**Films that contain zinc: search for a given electron affinity**

Among 10 films that contain zinc, we looked for an electron affinity of 6.328 eV to within 0.090 eV, calculating one candidate at a time with PBE+D3(BJ) in SIESTA 5.4.2. We did not relax the structures again. They had been relaxed earlier with PBEsol. The table below lists the band gap of each candidate, taken from earlier calculations.

\begin{tabular}{lrrr}
\hline
candidate & crystal structure & film & band gap (eV) \\
\hline
MgZn2CdO4(010) & Cm & 5.0 Å & 1.709 \\
MgZnSeS(11-20) & R3m & 4.0 Å & 3.074 \\
MgZn3S4(100) & Pmn2\_1 & 3.8 Å & 3.711 \\
MgZnO2(11-20) & R3m & 8.1 Å & 2.079 \\
ZnSb2O6(001) & P4\_2/mnm & 9.3 Å & 0.818 \\
Mg3ZnSe4(11-20) & R-3m & 9.6 Å & 0.762 \\
ZnSnO3(001) & C2/m & 5.9 Å & 2.014 \\
ZnGa2S4(101) & I-42m & 13.9 Å & 2.130 \\
ZnTe(10-10) & wurtzite & 11.1 Å & 2.011 \\
ZnCdHg4Se6(010) & Cm & 19.2 Å & 0.514 \\
\hline
\end{tabular}

Earlier results for films that contain zinc showed that those with a larger band gap mostly have a smaller electron affinity. This guided the choice of candidates.

1. The search began with ZnSnO3(001). Its electron affinity was 5.337 eV.
2. The value was below the target. We moved to a smaller band gap and took ZnSb2O6(001) (0.818 eV), which gave 6.275 eV.

It was within the tolerance, so this crystal was the one sought and the search stopped.